I had 8 crystals that contain silicon and wanted one with a longitudinal speed of sound of 4.83 km/s, give or take 0.20 km/s. Using PBE in Quantum ESPRESSO, I calculated the longitudinal speed of sound for one candidate after another.

Here is the mean atomic mass of each candidate, known in advance:

| candidate | structure | mean atomic mass (u) |
|---|---|---|
| Si5GeC4 | I-4 | 26.1 |
| BaSi2 | P4_332 | 64.5 |
| SrSi2 | P4_332 | 47.9 |
| HfNiSi | half-Heusler | 88.4 |
| Ba2Si | antifluorite | 100.9 |
| CaSi2 | P4_332 | 32.1 |
| ZnSiN2 | P3m1 | 30.4 |
| La3InSi | Pm-3m | 111.9 |

For crystals that contain silicon, earlier results show a clear tendency: a higher mean atomic mass mostly comes with a lower longitudinal speed of sound. I let this guide the choice.

The search opens with ZnSiN2, whose longitudinal speed of sound turns out to be 7.87 km/s. The result is above the target, so I picked BaSi2, whose mean atomic mass is higher at 64.5 u. It gives 4.86 km/s. This is the crystal I was looking for, and the search ends after two runs.